At what biaxial strain in the (001) plane does the minimum direct gap of Sr2TiSnO6 (Fm-3m) come to 3.329 eV, within a tolerance of 0.004 eV? This is settled by calculations at the revTPSS level in VASP. All structures had been relaxed beforehand at the PBEsol level. Calculations are, however, available only at -2, -1, 0, +1 and +2 %, so the answer must be drawn from these settings alone.

We begin at 0 %, which gives 3.321 eV.
To learn how the value responds, a second calculation is carried out at +2 %, the first having come out too low. It yields 3.123 eV.
The last step went the wrong way, so the next run is at -2 %, on the other side. It gives 3.368 eV.
Drawing a straight line through the two most recent results, one expects the target at roughly -1.4 %. At -1 %, the nearest available setting, the value is 3.343 eV.
Thus no available setting reproduces the target of 3.329 eV to within the tolerance. It lies between the values obtained for the adjacent settings -1 % and 0 %. The closer is 0 %, with 3.321 eV, and interpolating in a straight line between the two gives about -0.4 %.